The question is at which pressure the lattice parameter a of CuPt (P4/mmm) reaches 2.757 Å, within 0.002 Å. Calculations with PET-OMat-S in UPET answer it. Runs are possible only at the following settings: 0, 3, 6, 9 and 12 GPa.

At 3 GPa, the first run gives 2.746 Å. The current value is too low. It is known that pressure usually shortens the lattice parameters. The next setting is chosen on that basis. The run uses 0 GPa. It gives 2.756 Å. This lies within the tolerance. The search ends after two runs.